**Picking one of the crystals that contain indium by its effective electron mass**

Our candidates are 14 crystals that contain indium. The goal is an effective electron mass of 0.067 mₑ, within 0.010 mₑ. Each calculation uses PBE in the unnamed code and covers one crystal. Earlier calculations give the band gap of each candidate. Here they are.

| candidate | band gap (eV) |
|---|---|
| GaInHgTe4 (I-4) | 0.61 |
| Ga4In4As3P5 (Amm2) | 0.34 |
| LiInSnO4 (Pmc2_1) | 1.88 |
| ScAlIn2N4 (P-42m) | 1.38 |
| AlInCdO4 (R3m) | 0.97 |
| NbInO4 (Cmmm) | 2.00 |
| Ga3InN4 (P3m1) | 0.59 |
| ScAl3In2N6 (P3m1) | 0.81 |
| Sc2Al4GaInO12 (P-1) | 2.16 |
| YIn2N3 (Cmcm) | 0.53 |
| Al2Ga3In3N8 (Cm) | 0.77 |
| ScInO3 (R-3c) | 1.92 |
| Y2Ga9InN12 (P1) | 1.28 |
| AlGaIn2SeS5 (P1) | 0.46 |

Earlier results for crystals that contain indium show that those with a larger band gap mostly have a larger effective electron mass. We use this to guide the choice.

1. First candidate: Sc2Al4GaInO12. Its effective electron mass is 0.366 mₑ.
2. Too high. The next candidate should have a smaller band gap. We choose AlInCdO4, whose band gap is 0.97 eV, and get 0.213 mₑ.
3. We are above the target. So we look for a smaller band gap. Ga4In4As3P5, at 0.34 eV, gives 0.031 mₑ.
4. Draw a straight line through the last two results. It reaches the target near a band gap of 0.46 eV. The closest remaining candidate is AlGaIn2SeS5 (0.46 eV), and it gives 0.073 mₑ.

This is the crystal we were looking for.